Calculations with LDA in VASP serve to determine the pressure at which ScZnInO4 (R3m) reaches a lattice parameter a of 3.3510 Å, within 0.0030 Å. The accessible settings are limited to 0, 4, 8 and 12 GPa, and no intermediate values can be run.

Starting at 8 GPa, the result is 3.3317 Å. So far the result is too low, and pressure usually shortens the lattice parameters. This points to 0 GPa as the next setting, which yields 3.3707 Å. Drawing a straight line through the last two results points to about 4.0 GPa. At 4 GPa, the nearest setting available, the result is 3.3502 Å. This meets the target of 3.3510 Å within the tolerance, and no further runs are needed after three runs.